We want to find, among 11 films that contain lithium, a crystal with a surface energy of 0.88 J/m², allowing 0.04 J/m² either way. The surface energy is calculated for one candidate after another with r2SCAN in VASP 6.6.1. Here is the mean nearest-neighbour distance for each candidate, as found in earlier calculations.

```
candidate       crystal structure    film  mean nearest-neighbour distance (Å)
LiInSe2(010)               Pna2_1  12.6 Å                               2.5333
LiRh2As(110)              Heusler   6.2 Å                               2.4860
LiInSi2O6(001)               C2/c   5.1 Å                               1.6815
LiTiO2(001)              I4_1/amd   6.3 Å                               2.0045
Li2GaAu(110)                F-43m   8.7 Å                               2.5956
LiLu2Pt(110)              Heusler   7.2 Å                               2.9009
LiFeO2(001)              I4_1/amd   6.1 Å                               2.0113
LiBi(110)                  P4/mmm   9.4 Å                               3.0155
LiGaO2(100)                Pna2_1   8.1 Å                               1.8069
LiMgPdSn(110)               F-43m   9.1 Å                               2.7155
Li2InNi(110)                F-43m   8.7 Å                               2.5651
```

Among films that contain lithium, earlier results show that the surface energy is mostly lower when the mean nearest-neighbour distance is larger. This guides our choice of candidate. To begin, we take LiGaO2(100), which gives 1.50 J/m². The result is above the target. Following the rule of thumb, we move to a larger mean nearest-neighbour distance and choose Li2GaAu(110) (2.5956 Å), which gives 0.87 J/m². This is within the tolerance of the target, so this crystal is the one we were looking for.